Aim: to find the biaxial strain in the (110) plane at which the Fermi velocity of MnFeNiPt (P4mm) reaches 3.265 ×10⁵ m/s, within 0.020 ×10⁵ m/s. Method: PBEsol calculations in GPAW. The available settings are limited to -2.4, -1.6, -0.8 and 0 %, and each run uses one of these.

First setting: 0 %. Result: 3.458 ×10⁵ m/s. The first run used an end setting of the range and its result was too high, so only settings on one side remain. The next is -1.6 %, which gives 3.264 ×10⁵ m/s. The result agrees with the target of 3.265 ×10⁵ m/s to within the tolerance, so the search is complete after two runs. An interpolation between runs places the exact value of 3.265 ×10⁵ m/s at about -1.592 %.